The task is to determine the share of Ba replaced by Pb that brings the band gap of BaZnO2 (P3_121) to 4.409 eV ± 0.050 eV, by calculations with PBE0@PBE in GPAW 26.7.0. All structures had been relaxed with PBE before these calculations. Only the settings 0, 33.3, 66.7 and 100 % can be computed.

The first run, at 0 %, gives 4.601 eV. A value too high at the extreme setting leaves settings on one side only. Of these, 33.3 % comes next. Its result is 4.379 eV. The target was 4.409 eV. This result is within the tolerance, so no further run is needed. An interpolation between the runs places the exact value of 4.409 eV near 28.8 %.